# Selecting from crystals that contain sodium by minimum direct gap

To find a minimum direct gap of 4.637 eV within 0.200 eV among 13 crystals that contain sodium, candidates are calculated one at a time with HSE06@PBE in GPAW. Prior to these calculations, the structures were relaxed with PBEsol. For all candidates, the mean atomic mass is known beforehand and listed below.

\begin{tabular}{lrr}
\hline
candidate & structure & mean atomic mass (u) \\
\hline
NaLaCd4P4 & P2/m & 74 \\
NaYF4 & R-3m & 31 \\
NaCO2 & P2\_1/c & 17 \\
NaLaPb2O6 & I-42m & 67 \\
NaZn2TlF6 & Pmm2 & 47 \\
Na2IBrO6 & Cm & 35 \\
Na2Li2I2O & I4/mmm & 47 \\
NaLiAsPN4 & I-4 & 24 \\
Na3PS4 & I-43m & 29 \\
Na2InAgF6 & Fm-3m & 38 \\
KNaAgI3 & Pmm2 & 92 \\
K2NaBiF6 & P4/mmm & 42 \\
Na3TaNb2O9 & Cm & 39 \\
\hline
\end{tabular}

The choice uses the trend found earlier for crystals that contain sodium: a higher mean atomic mass mostly comes with a smaller minimum direct gap. First, KNaAgI3 is calculated, giving 3.441 eV. Since the result is too low, we turn to a lower mean atomic mass and take NaLaCd4P4 (74 u). It gives 1.512 eV. NaLaCd4P4 moved away from the target despite the rule of thumb, showing that the mean atomic mass does not decide alone. The search continues. A lower mean atomic mass should raise the result, so K2NaBiF6 (42 u) is calculated next, giving 4.500 eV. This is the crystal sought, and the search ends.